Crystals that contain hafnium and their mean nearest-neighbour distances: finding a match

The question is which of 11 crystals that contain hafnium has a mean nearest-neighbour distance of 2.18 Å, within 0.03 Å. We calculate the mean nearest-neighbour distance with PBEsol in VASP 6.6.1, one candidate at a time. For each candidate the mean atomic mass is already available, as listed below.

| candidate | structure | mean atomic mass (u) |
|---|---|---|
| ZrHf2O6 | C222 | 60.5 |
| NaHfCu3Se4 | P-43m | 78.7 |
| Hf3Bi2S3 | P-62m | 131.2 |
| HfNb3O8 | Pmmm | 48.8 |
| HfSn3Se2S6 | C2 | 73.7 |
| HfSiO4 | Pmn2_1 | 45.1 |
| HfNbCN | R3m | 74.4 |
| HfTa2N3 | P-6m2 | 97.1 |
| Hf4TiTaNb2Si8 | Cmmm | 84.6 |
| KLaHfSnO6 | P4mm | 57.1 |
| HfFePb | P-62m | 147.2 |

Among crystals that contain hafnium, a higher mean atomic mass has mostly gone with a larger mean nearest-neighbour distance in earlier results, so we can use the mean atomic mass as a guide. First we calculate HfNbCN. The result is 2.23 Å. Too high. We go to a lower mean atomic mass and take HfSn3Se2S6, whose mean atomic mass is 73.7 u. That gives 2.55 Å. The rule of thumb doesn't hold for HfSn3Se2S6: the result got further from the target, so other things matter besides the mean atomic mass. Since that's too high, we look for a lower mean atomic mass. For HfSiO4 the mean atomic mass is 45.1 u, and the result is 1.86 Å. A straight line through the last two results puts the target at a mean atomic mass of about 58.4 u. Of the crystals left, KLaHfSnO6 comes nearest with 57.1 u, and it gives 2.19 Å. So this crystal is the match, and the search ends after four runs.